At which pressure does the lattice parameter c of Ga2CdS4 (I-4) reach 9.97 Å, within 0.01 Å? This is determined here through LDA calculations in Quantum ESPRESSO. Only the settings 0, 1.5, 3 and 6 GPa are accessible to the calculations.

The run at 0 GPa returns 10.10 Å. At this stage the result is too high. It is known that pressure usually shortens the lattice parameters. The search therefore moves to 3 GPa, where the value is 9.96 Å. The value is sufficiently close to the target of 9.97 Å, and the search is complete after two runs.